### Finding a crystal with a wanted transverse speed of sound among crystals of space group C222

We search 15 crystals of space group C222 for a transverse speed of sound of 1.08 km/s, within 0.10 km/s. Candidates are calculated one by one with PET-OMat-S in UPET 0.3.1.

Earlier calculations give the mean nearest-neighbour distance of each candidate:

```
candidate     mean nearest-neighbour distance (Å)
Hf3NbSi8                                   2.6042
ZrTiMo2O8                                  2.0014
Lu2Fe3NiB4C2                               1.8522
WMo2Si6                                    2.5638
NiCu2Ir2Ru3                                2.6316
MgZnCd3Te4Se                               2.7284
Fe3CoB4                                    1.9664
NiAgSn8                                    2.7541
In2SbP                                     2.8397
Hf3TaSi8                                   2.6046
HfTiNb2Ge8                                 2.6631
AgAuSn8                                    2.9212
Hf3VSi8                                    2.5770
Al2SbAs                                    2.5449
NiCuSn8                                    2.7512
```

In crystals of space group C222, a larger mean nearest-neighbour distance tends to come with a lower transverse speed of sound. Earlier results show this, and it steers the next pick.

We start with Hf3NbSi8, which gives 3.66 km/s. This lies above the target. We move to a larger mean nearest-neighbour distance and pick AgAuSn8 (2.9212 Å). It gives 1.01 km/s. This crystal fits. No further candidate is needed.